## The strain along [1-100] under uniaxial stress at which Zr2Hf3N5 (R-3m) reaches a chosen density

For Zr2Hf3N5 (R-3m), the density is to be brought to 11.29 g/cm³, within 0.01 g/cm³, by choosing the strain along [1-100] under uniaxial stress. Calculations with PET-OMAD-S in UPET at different settings settle the question. Calculations are available only at -2, -1, 0, +1 and +2 %, so the answer has to be chosen from among these settings.

The first run, at 0 %, gives 11.34 g/cm³. The result up to now is too high. It is known that stretching a crystal usually lowers its density, so the setting should be changed in that sense, and we therefore try +2 %, obtaining 11.25 g/cm³. Taking the last two runs as points on a straight line puts the target at roughly +1.1 %. Running at +1 %, as near to that as the settings allow, gives 11.30 g/cm³. This meets the target of 11.29 g/cm³ within the tolerance, which ends the search.